### Crystals that contain tellurium: selection by mean nearest-neighbour distance

Which of 9 crystals that contain tellurium has a mean nearest-neighbour distance of 3.0773 Å within 0.0300 Å? Candidates calculated in turn with PET-OMAD-S using UPET 0.3.1.

Mean atomic mass is available for every candidate:

```
candidate           mean atomic mass (u)
Pb4TeSe2S (C2/m)                   143.3
ZnCd3HgTe5 (R3m)                   124.1
SnPbTe2 (P4/nmm)                   145.3
FeTeSe (Pmn2_1)                     87.5
Zn3TeS2 (I-4m2)                     64.6
NaAg2SbTe4 (I-42m)                 108.9
Zn3CdTe3Se (R3m)                    96.3
BiSbTe3 (Immm)                     142.7
Mg2Zn2Te3Se (R3m)                   80.1
```

Earlier results for crystals that contain tellurium show that a higher mean atomic mass mostly goes with a larger mean nearest-neighbour distance. This guides the choice of candidates here. Run 1, FeTeSe: mean nearest-neighbour distance 2.4074 Å. To bring the result up, SnPbTe2 is calculated next, with a higher mean atomic mass of 145.3 u. It gives 3.1533 Å. Linear estimate: mean atomic mass about 139.4 u. Closest remaining candidate BiSbTe3 (142.7 u): 3.0604 Å. Result for BiSbTe3: 3.0604 Å. Within tolerance. Search ends.